Calculations with r2SCAN in the unnamed plane-wave code, one candidate at a time, are used to find which of 10 crystals of space group P4/mmm has a density of 15.48 g/cm³, within 0.30 g/cm³. For each candidate, the mean atomic mass is known in advance. It is listed here.

```
candidate    mean atomic mass (u)
Ti6AlGaC2                      41
Al2CuRu3                       70
HfZnPd6                       110
CsKICl                         84
LiLa2MgAg4                     93
TaWGe4                        109
NiPt3Si4Ge4                    87
In2Rh                         111
NbAlMo2                        78
FeCoPt2                       126
```

Earlier calculations on crystals of space group P4/mmm show that the density mostly increases with the mean atomic mass. This rule, which we apply only to crystals of space group P4/mmm, guides the choice.

We start with NiPt3Si4Ge4. The calculation gives 8.87 g/cm³.

This is too low, so we turn to a crystal with a higher mean atomic mass: FeCoPt2, with 126 u. It gives 15.36 g/cm³.

We have found the crystal we were looking for, which ends the search.